Setting the minimum optical phonon frequency of Li (R-3m) by means of strain along [0001] under uniaxial stress

Runs with BLYP in SIESTA are used to find the strain along [0001] under uniaxial stress at which Li (R-3m) reaches a minimum optical phonon frequency of 115.2 cm⁻¹. A deviation of up to 0.6 cm⁻¹ is accepted. Calculations are available only at -1, 0, +1 and +2 %.

Run 1 is at 0 % and gives 110.6 cm⁻¹. This is below the target. A second point is needed to see the trend. At +1 % the value is 108.0 cm⁻¹. A linear estimate gives about −1.8 %. The run is made at −1 %, as close as the settings allow. The result is 115.3 cm⁻¹. The tolerance is met. The search took three runs in total.